# Picking a crystal by its density from crystals that contain magnesium

Among 13 crystals that contain magnesium, which one has a density of 4.83 g/cm³, within 0.10 g/cm³? I find out with LDA calculations in VASP, one crystal at a time. The mean atomic mass is known for all candidates. The table below shows it.

| candidate | structure | mean atomic mass (u) |
|---|---|---|
| CaMgSi2O6 | C2/c | 21.7 |
| Mg3Zn2CdSe6 | P3m1 | 65.8 |
| LiMg | CsCl type | 15.6 |
| CaMgFeH6 | F-43m | 14.0 |
| Mg2ZnO3 | P2_1/m | 27.0 |
| Mg3Zn2O5 | C2/m | 28.4 |
| Mg4Bi2Se | P4/mmm | 84.9 |
| SrMg4Zr | P-6m2 | 46.0 |
| Mg2C | antifluorite | 20.2 |
| Mg6TeSe5 | R3 | 55.7 |
| LiMgAuSn | F-43m | 86.7 |
| CaMg2Bi2 | P-3m1 | 101.3 |
| Mg7Te5SeS | Cm | 65.7 |

To pick candidates, I rely on what earlier results show for crystals that contain magnesium: those with a higher mean atomic mass mostly have a higher density.

The first candidate is LiMgAuSn, and its density comes out as 8.23 g/cm³. This is too high, so I take a crystal with a lower mean atomic mass next: Mg2ZnO3, whose mean atomic mass is 27.0 u. It gives 4.90 g/cm³. This is the crystal I was looking for, so the search ends after two runs.